Progress on finding the strain along [111] under uniaxial stress that gives SnS2 (Fd-3m) the wanted transverse strain

At what strain along [111] under uniaxial stress does the transverse strain of SnS2 (Fd-3m) come to −0.14 %, within 0.03 %? To answer this, we ran calculations with PBEsol in VASP at a sequence of settings. The calculations could only be carried out at -1.6, -0.8, +0.8 and +1.6 %, so the answer has to be read from these settings.

A first run at −0.8 % yielded 0.14 %.

Since a crystal that is stretched in one direction usually shrinks across it, and the value found so far was too high, the search shifted to +0.8 %, where the result was −0.13 %. That is close enough to the target of −0.14 %, and no further runs were needed.